Tuning the band gap of ZnCdSe2 (P3m1) through the thickness of a film with (11-20) faces

This search seeks the thickness of a film with (11-20) faces for which the band gap of ZnCdSe2 (P3m1) equals 2.22 eV within 0.02 eV. All runs are r2SCAN+D3(BJ)-ATM calculations in the unnamed plane-wave code. Before these calculations, the structures were relaxed with r2SCAN. Only the settings 6.2, 8.2, 10.3 and 12.4 Å are available for calculation.

The search starts at 10.3 Å, which gives 2.03 eV. This value is too low. One run does not show which way to move, so a second run is made at 12.4 Å. It gives 1.92 eV. The value moved further from the target. The next run is therefore at 8.2 Å, on the other side. It yields 2.22 eV. This result matches the target of 2.22 eV within the tolerance. The search ends here, after three runs.

Every run described above appears in the table below, listed in the order it was made.

| thickness (Å) | band gap (eV) |
|---|---|
| 10.3 | 2.03 |
| 12.4 | 1.92 |
| 8.2 | 2.22 |